Target: a density of 6.53 g/cm³ ± 0.01 g/cm³ for CoNiO2 (R-3m). Setting varied: biaxial strain in the (0001) plane. Method: PBEsol in VASP. Runs are available only at 0, +0.75, +1.5 and +2.25 %.

At +0.75 %, the starting point, the result is 6.60 g/cm³. The result so far is too high. Since stretching a crystal usually lowers its density, the next run uses +1.5 %, which gives 6.53 g/cm³. The value falls inside the tolerance, and the search ends here.